The aim is to identify, among 12 crystals of space group Cm, one with a minimum direct gap of 1.26 eV (within 0.08 eV), calculating candidates one after another with LDA in CP2K 2026.2. Structural relaxation had been carried out separately with PBEsol, prior to the calculations reported here.

Already available for all candidates is the mean atomic mass, as listed here.

```
candidate   mean atomic mass (u)
YSc2Al3N6                     29
Sc5GaInN7                     36
AlIn2Sb2P                     89
Sc2Al3GaN6                    27
YSc3AlN5                      32
MgZn2O3                       34
Al2InB3N6                     24
AlIn2P3                       58
Cd3HgTe4                     131
YSc3B2N6                      27
Ge3TeSeS                      76
Al2B3P5                       24
```

Since, for crystals of space group Cm, a higher mean atomic mass has mostly been found together with a smaller minimum direct gap, this trend served as a guide for the choice. For Al2InB3N6, the first candidate, the result is 1.93 eV. The value lies above the target. The search therefore moves to AlIn2P3, whose mean atomic mass of 58 u is higher, and obtains 1.16 eV. Since the value is below the target, the next choice is Sc5GaInN7, whose mean atomic mass is lower at 36 u. The result is 1.06 eV. This step, to Sc5GaInN7, took the result away from the target despite the rule of thumb, and the mean atomic mass is therefore not all that matters. Since the value falls short, a candidate with a lower mean atomic mass comes next. That is YSc2Al3N6 (29 u), which gives 1.20 eV. Because this result lies within the tolerance, this crystal is the one sought, identified after four runs.